## Picking one of the crystals that contain lead by its formation energy

Our candidates are 12 crystals that contain lead. The goal is a formation energy of −1.990 eV/atom, within 0.100 eV/atom. Each calculation uses r2SCAN in VASP 6.6.1 and covers one crystal.

Each candidate comes with a known mean atomic mass, listed here:

```
candidate	mean atomic mass (u)
Ge3PbO8 (C2/m)	46.1
HfTi2Pb3O9 (Pmm2)	69.3
Sr3CaPb12 (Im-3m)	174.3
Mg2CdPb (F-43m)	92.1
Cs3SrPb2Cl9 (P-3m1)	81.3
AgSn2Pb2 (Ccc2)	151.9
LiAg2Pb (Heusler)	107.5
SnPbTeSe (P4/nmm)	133.1
CaZrHfPbO6 (R3m)	61.3
SrNb2PbO6 (Fm-3m)	57.7
CoWPb2O6 (Fm-3m)	75.3
Cd2Pb3Te4Se (Cm)	143.6
```

Earlier results give us a rule of thumb for crystals that contain lead. When the mean atomic mass is higher, the formation energy is mostly higher too. This guides which candidate we try.

The first candidate is SnPbTeSe. Its formation energy comes out as −0.460 eV/atom. Too high. The next candidate should have a lower mean atomic mass. We choose Cs3SrPb2Cl9, whose mean atomic mass is 81.3 u, and get −2.034 eV/atom. That is close enough to −1.990 eV/atom. This crystal is the one we wanted.